We searched for the biaxial strain in the (001) plane that brought the band gap of Mg3Zn3W2N8 (Pm) to 4.367 eV, to within 0.020 eV, using HSE06@PBE calculations in GPAW 26.7.0. The calculations started from structures that had already been relaxed with PBEsol. Only a fixed set of settings was available for the simulations: -1.5, 0, +1.5 and +3 %.

At 0 %, the starting point, the result was 4.308 eV. The first value was too low. Without knowing which way to move, we ran a second calculation at -1.5 %, which gave 4.364 eV. With that, the target of 4.367 eV was met, and the search stopped.